## Progress on finding the biaxial strain in the (0001) plane that gives Mo2SeS3 (P3m1) the wanted effective hole mass

For Mo2SeS3 (P3m1) we set out to find the biaxial strain in the (0001) plane at which its effective hole mass reaches 0.855 mₑ, within 0.007 mₑ, by calculation with rev-vdW-DF2 in VASP 6.6.1. Our runs are restricted to -0.8, 0, +0.8 and +1.6 %, which means any answer must come from among these points.

The search opened with a run at −0.8 %, which gave 0.907 mₑ.
Since the first result was too high and had come from a setting at the edge of the range, every remaining candidate lay on a single side of it. The search moved to 0 %, and this run gave 0.855 mₑ.
The result matches the target of 0.855 mₑ within the tolerance, and with two runs made the search was finished.